Goal: find the pressure at which the volume per atom of Pb2CBr2O3 (P4/mbm) reaches 18.3 Å³, within 0.1 Å³. Calculations with r2SCAN in VASP are used to answer this. Available settings for the runs: 0, 2.5, 5 and 7.5 GPa, and no others.

Run 1, at 0 GPa, comes out at 20.0 Å³. Current result is too high, and pressure lowers the volume per atom. That points to 2.5 GPa, which comes out at 19.0 Å³. A straight line through the last two runs reaches the target near 4.2 GPa. The nearest available setting is 5 GPa, which gives 18.3 Å³. That is within tolerance, so the search stops here.